This search looks among 8 crystals of space group Cm for a band gap of 1.245 eV within 0.100 eV. Candidates are taken one by one, and each is calculated with PBE0@PBE in GPAW 26.7.0. All calculations start from structures previously relaxed with PBE. Each candidate is listed with its mean atomic mass, which is known beforehand.

\begin{tabular}{lr}
\hline
candidate & mean atomic mass (u) \\
\hline
Al3GaIn2Sb6 & 93 \\
Si7SnC8 & 26 \\
Zn2Ga2CdGeO8 & 42 \\
SiO2 & 20 \\
In2GeSnO7 & 48 \\
GeSnTeS & 88 \\
Zn3CdSeS3 & 60 \\
MgZn2CdTe4 & 97 \\
\hline
\end{tabular}

Among crystals of space group Cm, a higher mean atomic mass has mostly gone with a smaller band gap in earlier results. This guides which candidate to try next.

Zn3CdSeS3 is the first candidate. Its result is 3.193 eV.

This is too high, so we move to a crystal with a higher mean atomic mass: GeSnTeS, with 88 u. It gives 1.341 eV.

That is within the tolerance, so the search ends with this crystal.